The question here is which of the 11 crystals that contain lead comes to a maximum zone-centre phonon frequency without LO shift of 68.5 cm⁻¹, to within 10.0 cm⁻¹. Calculations are done one candidate at a time, with PET-OMat-S in UPET.

For reference, the mean atomic mass of every candidate is given below.

```
candidate            mean atomic mass (u)
ZnPbS2 (R-3m)                       84.17
V3Pb (P6_3/mmc)                     90.01
TaPb2BiO6 (Pmm2)                    90.03
BePbS2 (I4/mcm)                     70.08
ZnCu2PbSe4 (I-4)                    89.44
InCo3PbS2 (R-3m)                    80.42
Sn2Pb3Te3Se2 (Imm2)                139.98
VNi2Pb (Heusler)                    93.88
InPb3 (Fm-3m)                      184.10
CrCoIrPb (F-43m)                   127.59
Li6CoPb2 (P-62m)                    57.22
```

The choice was guided by earlier results for crystals that contain lead: where the mean atomic mass is higher, the maximum zone-centre phonon frequency without LO shift is mostly lower.

1. First candidate: ZnPbS2, 255.0 cm⁻¹.
2. To bring the value down, a candidate with a higher mean atomic mass is needed. CrCoIrPb, whose mean atomic mass is 127.59 u, gives 193.1 cm⁻¹.
3. As the result exceeds the target, the next candidate has a higher mean atomic mass. Sn2Pb3Te3Se2 (139.98 u) yields 132.4 cm⁻¹.
4. With the result too high, the next choice is InPb3, which has a higher mean atomic mass (184.10 u). The calculation gives 63.7 cm⁻¹.

As this is close enough to the target of 68.5 cm⁻¹, no further crystals were examined.